A search for net spin moment per atom among crystals that contain oxygen

This search uses MS2 in VASP to calculate the net spin moment per atom of 12 crystals that contain oxygen, one at a time, until one comes to 0.120 μB within 0.020 μB. Here is the mean nearest-neighbour distance for each candidate, taken from earlier calculations.

```
candidate                  mean nearest-neighbour distance (Å)
Ba2MnTeO6 (Fm-3m)                                        2.162
Ba2MnWO6 (Fm-3m)                                         2.150
VO (P-62m)                                               1.968
BaCrO3 (cubic perovskite)                                2.115
BaSr2Ru3O9 (Cmmm)                                        2.132
SrRuO3 (cubic perovskite)                                2.137
Ba2MnMoO6 (Fm-3m)                                        2.145
CrReO4 (P-43m)                                           1.818
PrO2 (fluorite)                                          2.336
TaRuPb2O6 (P4/mmm)                                       2.123
BaFeO3 (cubic perovskite)                                2.118
Ba2NbRuO6 (P4/mmm)                                       2.168
```

Previous results for crystals that contain oxygen point to a simple pattern. Where the mean nearest-neighbour distance is larger, the net spin moment per atom is mostly smaller, and the search follows that. First up is CrReO4, which gives 0.819 μB. The result is above the target. Moving to a larger mean nearest-neighbour distance, we try Ba2NbRuO6 (2.168 Å), which gives 0.112 μB. The candidate Ba2NbRuO6 meets the target with 0.112 μB, after two runs.